The task is to find, among 8 crystals that contain gallium, one whose minimum direct gap equals 1.545 eV to within 0.040 eV. Candidates are calculated one after another with WC, using GPAW 26.7.0. The atomic positions and cell shapes come from a prior relaxation at the PBEsol level. Each candidate's mean atomic mass is known from the outset and appears in the table below.

```
candidate,mean atomic mass (u)
AlGaCu2Se4 (I-4),67.46
AlGaInP3 (P3m1),50.74
Ga5AsP4 (I-4),54.74
AlGaCu2Te4 (I-4),91.77
AlGa4BN6 (Cm),33.39
AlGa3P4 (Amm2),45.01
AlGa2Sb3 (I-4m2),88.62
AlGaCu2S4 (I-4),44.00
```

Earlier results for crystals that contain gallium show that those with a higher mean atomic mass mostly have a smaller minimum direct gap, and this guides the choice among the candidates. The search starts with AlGa2Sb3, which gives 0.373 eV. The last result lies below the target, which points to a crystal with a lower mean atomic mass. Ga5AsP4, at 54.74 u, produces 1.551 eV. This crystal fulfils the requirement, and no further candidates need to be examined.